Which strain along [001] under uniaxial stress gives GaB5As6 (Pmm2) a volume per atom of 14.44 Å³? A deviation of up to 0.01 Å³ is accepted. The volume per atom is calculated with LDA in CP2K. The choice of setting is limited to -3, -2, -1 and 0 %.

The first run, at 0 %, gives 14.52 Å³.

Current value: too high. Because stretching a crystal usually gives it more volume, we move to -2 %. Result: 14.36 Å³.

A straight line through the last two results points to -1.0 %. The nearest setting we can use is -1 %. It gives 14.44 Å³.

This meets the target, 14.44 Å³, within the tolerance. The search took three runs.